Matching a target ionisation energy across films with (001) faces that contain silicon

The goal is an ionisation energy of 5.52 eV, within 0.10 eV, among 8 films with (001) faces that contain silicon. We calculate candidates one by one with r2SCAN in GPAW 26.7.0. The table below lists the band gap of each candidate from earlier calculations.

\begin{tabular}{lrrr}
\hline
candidate & crystal structure & film & band gap (eV) \\
\hline
Al2Si2O7(001) & C2/c & 13.2 Å & 5.5 \\
SiGe2(001) & C2/c & 6.5 Å, H-capped & 1.4 \\
SiO2(001) & P4\_12\_12 & 5.3 Å & 4.1 \\
SiSn(001) & Pmma & 12.2 Å, H-capped & 0.6 \\
AlSiP3(001) & Pnma & 12.1 Å & 0.7 \\
Si(001) & diamond & 6.8 Å, H-capped & 1.9 \\
SiGeO4(001) & P2\_1 & 21.1 Å & 3.6 \\
Si3Sn(001) & Cmcm & 6.0 Å, H-capped & 1.7 \\
\hline
\end{tabular}

We choose candidates using a trend from earlier results for films with (001) faces that contain silicon: where the band gap is larger, the ionisation energy is mostly higher.

First comes SiO2(001), with a result of 8.26 eV.

We need a lower result, so we take AlSiP3(001), with a smaller band gap of 0.7 eV. The calculation gives 5.33 eV.

The result is too low. Next comes SiGe2(001), whose band gap is larger at 1.4 eV, and it yields 4.84 eV.

For SiGe2(001), the value goes the wrong way, which shows that the band gap is not all that counts. We need a higher result, so we take Si(001), with a larger band gap of 1.9 eV. The calculation gives 5.46 eV.

That makes this crystal the one we want, and we stop here.